## Screening crystals of four elements for a target formation energy

This workflow searches 11 crystals of four elements for a formation energy of −2.564 eV/atom, accepting results within 0.090 eV/atom. Each candidate is calculated in turn with PBEsol in Quantum ESPRESSO.

Earlier calculations give the following values of volume per atom for the candidates.

\begin{tabular}{lr}
\hline
candidate & volume per atom (Å³) \\
\hline
CaMoPb2O6 (Fm-3m) & 13.96 \\
Ga3In3As2N4 (P3m1) & 16.81 \\
Sr2TiMnO6 (Fm-3m) & 11.23 \\
Li2ZnCdF6 (R3) & 11.11 \\
Zr3HfNbN5 (Imm2) & 11.45 \\
Hf2SiGeO8 (Cmm2) & 10.49 \\
Al2GaAsN2 (I-4m2) & 14.13 \\
Na2YTe2F (Cmmm) & 27.83 \\
Sr4CoCuN4 (C2/m) & 17.64 \\
Ti2NbVS8 (Pmmm) & 18.66 \\
TiTaPb2O6 (I4/m) & 12.58 \\
\hline
\end{tabular}

The choice of candidate is guided by earlier results for crystals of four elements: in these, the volume per atom and formation energy mostly rise together, so a larger volume per atom points to a higher formation energy. The calculation for Na2YTe2F, the first candidate, yields a formation energy of −1.645 eV/atom. Too high. The next choice is Ti2NbVS8, whose volume per atom of 18.66 Å³ is smaller, and it yields −1.063 eV/atom. The rule of thumb fails for Ti2NbVS8, whose result lies further from the target. The volume per atom alone does not decide the outcome, and the search carries on. As the value exceeds the target, a crystal with a smaller volume per atom is chosen next. This is Li2ZnCdF6, at 11.11 Å³, and the result is −2.503 eV/atom. As this falls within the tolerance, the search ends with this crystal after three runs.